# Search among crystals of four elements for a target formation energy

This section searches 11 crystals of four elements for a formation energy of -0.98 eV/atom ± 0.10 eV/atom. Calculations use PBEsol in VASP, one candidate at a time. The table lists the mean nearest-neighbour distance of every candidate, taken from earlier calculations.

```
candidate   structure  mean nearest-neighbour distance (Å)
MgZn2SeS2       I-4m2                                 2.37
Rb2AgPdF6      I4/mmm                                 2.27
LaSmNi2Rh2       Imm2                                 2.71
Al8CuRuMo2       Pmm2                                 2.56
Ba2FeMoO6      P4/mmm                                 2.11
Ba2TiMnO6      P4/mmm                                 2.11
ZrHfGe2O6      P4/mmm                                 2.20
ZrTi2VN4         P2/m                                 2.11
TaNbWSi6         Fmm2                                 2.64
ZrHfV2O8           Pm                                 1.87
MnFe3CoPd3      P-4m2                                 2.56
```

In earlier results for crystals of four elements, mean nearest-neighbour distance and formation energy mostly rise together: a larger mean nearest-neighbour distance means a higher formation energy. This informs which candidate is tried.

Candidate 1: Rb2AgPdF6, result -1.90 eV/atom. Too low. Next candidate with a larger mean nearest-neighbour distance: Al8CuRuMo2 (2.56 Å), result -0.11 eV/atom. A straight line through the last two results puts the target at a mean nearest-neighbour distance of about 2.42 Å. Of the candidates left, MgZn2SeS2 comes nearest, at 2.37 Å, and it gives -0.95 eV/atom. Search complete: this crystal meets -0.98 eV/atom.